The task is to find which of 9 crystals that contain lanthanum has a formation energy of -0.47 eV/atom, within 0.10 eV/atom. The formation energy is calculated for one candidate at a time, with PBE in VASP 6.6.1. The volume per atom of each candidate is known from earlier calculations. The table lists these values.

| candidate | structure | volume per atom (Å³) |
|---|---|---|
| LaScBi2O6 | R3 | 16.0 |
| LaAlAu3Si | P2/m | 19.9 |
| LaInFeCu4 | R-3m | 16.6 |
| La2AlFe2Sn | Pnma | 21.6 |
| La5CoSb3 | P6_3/mcm | 30.1 |
| LaFe2SiGe | P4/nmm | 16.9 |
| La2Ni4GeP3 | P4mm | 15.9 |
| La2TiPbO6 | I4/m | 14.9 |
| KLaHf2O6 | Amm2 | 14.1 |

Among crystals that contain lanthanum, a larger volume per atom mostly goes with a higher formation energy. The search uses this to pick candidates.

1. Candidate 1 is La2Ni4GeP3, with a formation energy of -0.93 eV/atom.
2. The value is below the target. The next candidate should have a larger volume per atom. LaFe2SiGe has 16.9 Å³, and it gives -0.41 eV/atom.

This is within the tolerance. This crystal is the one sought.